**Search among crystals of space group Pmm2 for a specified Young's modulus**

The question addressed here is which of 8 crystals of space group Pmm2 reaches a Young's modulus of 143 GPa, with a tolerance of 4 GPa. It is answered by calculating the Young's modulus with LDA in CP2K 2026.2, candidate by candidate. Earlier calculations provide the volume per atom for every candidate, as given in the following table.

```
candidate	volume per atom (Å³)
Si7Sn	21.0
B4SbAsP2	13.2
Cu3Ag3Sn2	15.8
Cd4TeSe3	28.9
Zn3HgTe3S	26.5
Zn4TeSe3	23.1
Hg4TeSe3	29.5
AlGaSbAs	25.1
```

For crystals of space group Pmm2, previous results show a tendency for the Young's modulus to be lower where the volume per atom is larger. This is used to guide the search.

The first candidate is B4SbAsP2, whose Young's modulus comes out as 310 GPa. Too high, so AlGaSbAs is tried next, with a larger volume per atom of 25.1 Å³. Its result is 94 GPa. A linear estimate from the two most recent results places the target near a volume per atom of 22.4 Å³. The closest remaining candidate is Zn4TeSe3 (23.1 Å³), which yields 78 GPa. For Zn4TeSe3 the value moved in the wrong direction. This indicates that the volume per atom does not fully determine the result, and the search goes on. With the value too low, Si7Sn is chosen next for its smaller volume per atom of 21.0 Å³. The calculation returns 144 GPa. This crystal therefore meets the target of 143 GPa within the tolerance and is the one sought.